## Search over biaxial strain in the (001) plane for a prescribed volume per atom of TiNb2N3 (C2/m)

This search determines the biaxial strain in the (001) plane that brings the volume per atom of TiNb2N3 (C2/m) to 10.29 Å³, within 0.01 Å³. Calculations use PBEsol and are performed in the unnamed code. Runs are available only at the following settings: 0, +0.5, +1 and +1.5 %.

Starting at 0 %, the result is 10.11 Å³. The current result is too low. It is known that stretching a crystal usually gives it more volume. Accordingly, +0.5 % is chosen next. Result: 10.17 Å³. From a linear estimate the target lies at about +1.50 %. At +1.5 %, the nearest available setting, the value is 10.29 Å³. The search is terminated: the tolerance is satisfied after three runs.